This section searches for the biaxial strain in the (0001) plane that brings the in-plane stress of ZrSiC2 (P3m1) to 4.758 GPa, to within 0.500 GPa, using MACE-MPA-0 calculations in MACE. For this question the available settings are -2, -1, +1 and +2 %. No other values can be computed.

Starting at -1 %, the calculation gives -2.784 GPa.

Here the value is too low, and more stretching needs more tensile stress. This points to +1 % as the next setting, which yields 2.457 GPa.

A straight line through the last two runs reaches the target at about +1.9 %. The nearest available setting is +2 %, which gives 4.693 GPa.

The target, 4.758 GPa, is reached within the tolerance, so the search ends.